Among 13 films that contain zinc, we look for an electron affinity of 3.79 eV, within 0.06 eV, and run PBEsol in SIESTA on one candidate at a time. The crystal structures stem from an earlier r2SCAN relaxation. From earlier calculations, the band gap of each candidate is known:

\begin{tabular}{lrrr}
\hline
candidate & crystal structure & film & band gap (eV) \\
\hline
Mg4ZnO5(100) & C2/m & 12.9 Å & 0.238 \\
ZnSb(001) & Pbca & 8.1 Å & 0.652 \\
Zn2CdHg2Te5(010) & Imm2 & 6.7 Å & 1.361 \\
BaZnF4(010) & Cmc2\_1 & 7.3 Å & 4.900 \\
Zn4HgTe5(11-20) & R3m & 6.5 Å & 1.725 \\
Zn5TeSeS3(010) & Imm2 & 7.9 Å & 1.754 \\
ZnSe(11-20) & wurtzite & 6.1 Å & 2.616 \\
MgZn4O5(110) & I4/mmm & 6.4 Å & 1.323 \\
ZnS(11-20) & wurtzite & 7.7 Å & 3.059 \\
MgZnO2(001) & I4\_1/amd & 10.6 Å & 1.627 \\
LuZnCuAs2(11-20) & P3m1 & 4.0 Å & 1.293 \\
Na2HfZnO4(010) & C2/m & 7.8 Å & 1.720 \\
Mg5ZnO6(100) & C2/m & 12.7 Å & 3.458 \\
\hline
\end{tabular}

Earlier results for films that contain zinc show that those with a larger band gap mostly have a smaller electron affinity. This guides the choice of candidates.

For LuZnCuAs2(11-20), the first candidate, we obtain an electron affinity of 3.23 eV. Too low. The next candidate, Mg4ZnO5(100), has a smaller band gap (0.238 eV) and yields 3.80 eV. That matches the target of 3.79 eV, and the search stops after two runs.